Which of 14 crystals of 5 elements has a band gap of 2.73 eV, within 0.10 eV? The band gap is calculated for one candidate at a time, with PBEsol in SIESTA 5.4.2. The crystal structures had been relaxed with PBE before these calculations.

The table below lists the mean atomic mass of each candidate, which is already known.

| candidate | mean atomic mass (u) |
|---|---|
| NaTaAgSbO6 (R3) | 52.96 |
| Zr2Hf2Si4Se3S (I4mm) | 76.73 |
| MnCo2Ni2Pt2Ru (P4/mmm) | 97.68 |
| SrLiLaZr3O9 (P3m1) | 43.41 |
| ScAl2Ga4InN8 (I-4m2) | 37.79 |
| Cs4NaLi3Si2O8 (P1) | 42.20 |
| MgCdSn2PbS5 (Amm2) | 74.16 |
| CaZrSnPbO6 (F-43m) | 55.32 |
| Zr4Hf4SiCN6 (P2/m) | 75.19 |
| Al2GaInSb2As2 (Pm) | 78.98 |
| Hf4SiGeSn2O16 (P-4m2) | 54.50 |
| AlGaIn2Sb3As (Pmm2) | 95.82 |
| Ba4ZrHf2TiO12 (I4mm) | 61.87 |
| RbLaZrHfO6 (Cm) | 59.01 |

For crystals of 5 elements, earlier results suggest that the mean atomic mass and the band gap tend to move in opposite directions. Candidates with a higher mean atomic mass are therefore expected to have a smaller band gap.

First in line is AlGaIn2Sb3As, with a calculated value of 0.00 eV. To bring the value up, the search moves to a lower mean atomic mass. With 59.01 u, RbLaZrHfO6 is chosen, and it gives 3.08 eV. A linear estimate from the last two results places the target near a mean atomic mass of 63.19 u. The closest remaining candidate is Ba4ZrHf2TiO12 (61.87 u), which yields 2.56 eV. No match was found. The expected mean atomic mass lies between 59.01 u and 61.87 u, based on the results collected and on the rule that steered the search. None of the candidates not yet tried falls inside this interval. The one that came closest was Ba4ZrHf2TiO12, with 2.56 eV.